Band gap target across crystals of space group I4/mmm that contain oxygen

Which of 8 crystals of space group I4/mmm that contain oxygen has a band gap of 0.8 eV, within 0.1 eV? Candidates are calculated one by one with LDA in FLEUR. Geometry came from a prior r2SCAN relaxation. Known mean atomic mass for each candidate:

| candidate | mean atomic mass (u) |
|---|---|
| Ba2SnO4 | 65.34 |
| Ba2GeO4 | 58.76 |
| Ba2SiO4 | 52.39 |
| Ba2PbO4 | 77.98 |
| In2TeO2 | 77.85 |
| SrO2 | 39.87 |
| Ca4Bi2O | 84.90 |
| Ba3Tl2O6 | 83.34 |

The choice follows a trend seen before in crystals of space group I4/mmm that contain oxygen. A higher mean atomic mass there mostly means a smaller band gap.

First candidate: Ba2PbO4. Band gap: 1.4 eV. Result too high. Next candidate Ca4Bi2O, mean atomic mass 84.90 u, higher than before. Result 0.8 eV. Target met. This crystal ends the search after two runs.